Crystals of space group P-4m2: looking for a suitable longitudinal speed of sound

The question was which of 14 crystals of space group P-4m2 has a longitudinal speed of sound of 5.1 km/s, to within 0.2 km/s. I calculated the longitudinal speed of sound for one candidate at a time with PET-OMat-S in UPET.

Earlier calculations already give us the volume per atom for every candidate, listed here:

| candidate | volume per atom (Å³) |
|---|---|
| Co2Ni3Cu3 | 11.2 |
| ZrHfAlAsTe2 | 21.9 |
| ScAl5N6 | 11.3 |
| Ti2Pt2SiGe | 17.5 |
| Fe2Co3Ni3 | 11.0 |
| Al2SbP | 25.2 |
| Li12MoTeN8 | 10.1 |
| Ge3Pb | 28.5 |
| Gd2O3 | 16.6 |
| In2SbP | 31.3 |
| HfTaC2 | 15.0 |
| Al2PN | 15.0 |
| CdSnAs2 | 29.6 |
| AlInAs2 | 26.4 |

Within crystals of space group P-4m2, earlier results point to a lower longitudinal speed of sound for those with a larger volume per atom in most cases, so I used that as a guide.

First up was In2SbP, at 3.9 km/s.

With the result too low, I turned to AlInAs2, which has a smaller volume per atom (26.4 Å³), and obtained 4.6 km/s.

Going by a straight line through the last two results, the target should lie at a volume per atom near 22.9 Å³. I chose ZrHfAlAsTe2 (21.9 Å³), the closest of those not yet tried, and got 4.4 km/s.

ZrHfAlAsTe2 went the wrong way, contrary to the rule of thumb, which shows that the volume per atom is not the whole story. With the result too low, I turned to Ti2Pt2SiGe, which has a smaller volume per atom (17.5 Å³), and obtained 5.1 km/s.

So this is the crystal in question, and the search ended after four runs.